Fe2Co (Fmmm) and its in-plane stress: a scan of biaxial strain in the (010) plane

The in-plane stress of Fe2Co (Fmmm) is calculated at several values of biaxial strain in the (010) plane with PBEsol in VASP, until it reaches -3.44 GPa to within 0.60 GPa. Calculations are available only at -1.5, -0.75, +0.75 and +1.5 %.

At +0.75 %, the first calculation gives 3.05 GPa. At this stage the result is too high. It is known that more stretching needs more tensile stress, so the search moved to -0.75 %, which gave -3.33 GPa. That is close enough to the target of -3.44 GPa, and the search stops after two runs.